Setting biaxial strain in the (001) plane for a target minimum direct gap in Sr2ZrO4 (I4/mmm)

The question is at which biaxial strain in the (001) plane the minimum direct gap of Sr2ZrO4 (I4/mmm) reaches 3.190 eV, within 0.009 eV. Calculations with PBE in GPAW answer it. The permitted settings are 0, +0.8, +1.6 and +2.4 %. Runs at other settings are not possible.

The first run, at 0 %, gives 3.372 eV. The first setting tried was the outermost one available. The value it produced was too high. Only one direction is left open. The next run uses +0.8 % and returns 3.308 eV. Drawing a straight line through the last two results gives about +2.27 %. The closest setting available is +2.4 %. It yields 3.191 eV. This value counts as a match for the target of 3.190 eV. The search ends here.

Every run is listed in the table that follows. The rows keep the order in which the runs were made.

| strain (%) | minimum direct gap (eV) |
|---|---|
| 0 | 3.372 |
| 0.8 | 3.308 |
| 2.4 | 3.191 |